Our question concerns TiCu4S4 (I-42m): which pressure yields a mean nearest-neighbour distance of 2.2348 Å within 0.0070 Å? We proceed by running PBEsol calculations in Quantum ESPRESSO. Since calculations could be done at 0, 5, 10 and 20 GPa only, the question must be answered among these values.

The first run, at 0 GPa, gives 2.2818 Å. At present the result is too high. We know that pressure usually brings the atoms closer together, and this points towards 10 GPa. That setting gives 2.2009 Å. Fitting a straight line to the last two runs puts the target at about 5.8 GPa. We take 5 GPa, as close as we can get, and find 2.2354 Å. This lies within the tolerance, so 2.2348 Å counts as reached after three runs in total.